Strain along [110] under uniaxial stress needed for the target density of Mn3PtO (P-4m2)

Using r2SCAN in VASP 6.6.1, we search for the strain along [110] under uniaxial stress at which the density of Mn3PtO (P-4m2) equals 9.228 g/cm³ within 0.006 g/cm³. Calculations can be run at -0.8, 0, +0.8 and +1.6 % and at no other settings.

The first run, at 0 %, gives 9.279 g/cm³. So far the result is too high, and stretching a crystal usually lowers its density. The search therefore moves to +0.8 %, giving 9.248 g/cm³.

By a straight line through the last two points, the target lies near +1.32 %. At +1.6 %, the closest available, the result is 9.217 g/cm³. The target of 9.228 g/cm³ lies between the results for +0.8 % and +1.6 %, which are neighbouring settings, but neither result is within tolerance. The closest is +1.6 %, with 9.217 g/cm³. A straight line between the two results reaches the target at about +1.32 %.